## Worked exercise: searching crystals that contain silicon for a given density

We look for a crystal with a density of 4.33 g/cm³, give or take 0.20 g/cm³, among 10 crystals that contain silicon. The calculations use r2SCAN in GPAW 26.7.0 and are done for one candidate at a time.

The following table gives the known mean atomic mass of each candidate.

```
candidate      structure  mean atomic mass (u)
PtMoSi      half-Heusler                 106.4
CoNiPdSi6           P3m1                  43.6
Ta3SiC4            P-43m                  77.4
Si3Ge3PbC           P3m1                  65.2
WMo2Si5Ge             Cm                  65.4
GeSiC2               R3m                  31.2
NbNiSi2Ge2            C2                  58.8
Si3Sn5              P3m1                  84.7
Si3SnPbC3             Pm                  55.8
Pd2SiGe           Pmc2_1                  78.4
```

Earlier calculations on crystals that contain silicon show that the density mostly increases with the mean atomic mass. This rule, which we apply only to crystals that contain silicon, guides the choice.

The first candidate is Si3Sn5, and its density comes out as 4.84 g/cm³.

This is too high, so we turn to a crystal with a lower mean atomic mass: Pd2SiGe, with 78.4 u. It gives 8.39 g/cm³.

For Pd2SiGe the result moved the wrong way. The mean atomic mass is a useful guide but not a complete one, so we continue. Since the value is too high, we look for a lower mean atomic mass. GeSiC2, at 31.2 u, gives 4.44 g/cm³.

That matches the target of 4.33 g/cm³, and the search is complete.